# Finding the share of Sc replaced by Ga that gives Sc3AlN4 (C2/m) a desired formation energy

Suppose we need the formation energy of Sc3AlN4 (C2/m) to be -0.716 eV/atom, within 0.070 eV/atom. Calculations with PBE in VASP tell us which share of Sc replaced by Ga achieves this. Calculations are available only at the following settings: 0, 33.3, 66.7 and 100 %.

We begin at 33.3 % and obtain -1.176 eV/atom. The value is below the target, but a single run does not show the direction, so we try 66.7 % next and obtain -0.737 eV/atom. Since this agrees with -0.716 eV/atom within the tolerance, the search is complete after two runs.